### Finding a crystal with a target formation energy among crystals that contain sulfur

Our question is which of 12 crystals that contain sulfur has a formation energy of -0.86 eV/atom, allowing a tolerance of 0.02 eV/atom. We calculate the formation energy with revPBE in VASP 6.6.1, one candidate after another.

The table below lists the mean nearest-neighbour distance of all candidates, taken from calculations done earlier.

```
candidate	structure	mean nearest-neighbour distance (Å)
Mg4TeS3	Cm	2.526
MgPb2SeS2	P3m1	2.871
MgZn5S6	P3m1	2.385
CdPb3S4	Pmmm	2.907
Cd2PbSe2S	P-3m1	2.898
GePb2SeS2	P3m1	2.845
ZrAgS2	R3m	2.661
Zn2PbSe2S	P-3m1	2.753
Zn5CdS6	P3m1	2.391
TiAgS2	R3m	2.560
Mg2PbSe2S	P-3m1	2.806
SnPb2SeS2	P3m1	2.961
```

We can let earlier results guide the search. Among crystals that contain sulfur, those with a larger mean nearest-neighbour distance have mostly also shown a higher formation energy.

For Zn5CdS6, the first candidate, the result is -0.71 eV/atom.

The result is too high. Following our rule, we turn to MgZn5S6, which has a smaller mean nearest-neighbour distance of 2.385 Å, and obtain -0.85 eV/atom.

This crystal therefore meets the target of -0.86 eV/atom within the tolerance, and the search stops after two runs.